Goal: find the strain along [0001] under uniaxial stress at which the band gap of Si2H2O3 (R-3) reaches 6.872 eV, within 0.004 eV. Calculations with r2SCAN+D3(BJ) in VASP answer this. Calculations are available at -1.2, 0, +1.2 and +2.4 % and at no other settings.

Run one is at 0 % and gives 6.893 eV.

The value is above the target. A single run says nothing about direction, so +2.4 % is tried as well and gives 6.954 eV.

A linear estimate from the last two runs points to about −0.8 %. The closest available setting, −1.2 %, gives 6.871 eV.

This is within the tolerance, so the search ends.

All runs above, in order of execution:

```
strain (%)  band gap (eV)
0                   6.893
2.4                 6.954
−1.2                6.871
```